Our goal is a crystal with a minimum direct gap of 1.383 eV, within 0.100 eV, among 13 crystals that contain aluminium. With PBE+D4 in CP2K, we calculate one candidate at a time until we find one. All calculations start from structures that were relaxed with PBEsol in a previous step. To guide the choice, the table below lists the mean atomic mass of each candidate, which is already known.

```
candidate            mean atomic mass (u)
AlIn3P4 (R3m)                          62
Al5Ga2InSb2As6 (Pm)                    68
AlGaIn3P5 (Cm)                         60
BaAlPO3F2 (P-62c)                      35
Al2InAs2P (Cm)                         58
LaLuAl2O6 (I-42m)                      46
Al2Ga2As3P (Cm)                        56
Al2AsP (Cm)                            40
AlN (rock salt)                        20
AlBiO3 (R3c)                           57
Al4Ga4SbAs7 (Pm)                       65
Ga3AlN4 (P3m1)                         37
Al3InAs3P (Pm)                         56
```

Earlier results for crystals that contain aluminium show that those with a higher mean atomic mass mostly have a smaller minimum direct gap, and we use this to guide the choice of candidates.

The first candidate is AlN, and the calculation gives 5.638 eV.

Since we are above the target, the next candidate should have a higher mean atomic mass. We choose AlGaIn3P5, whose mean atomic mass is 60 u, and get 1.175 eV.

A straight line through the last two results puts the target at a mean atomic mass of about 58 u. Nearest remaining: Al2InAs2P (58 u), which gives 1.369 eV.

This crystal is therefore the one we were looking for, and the search ends here.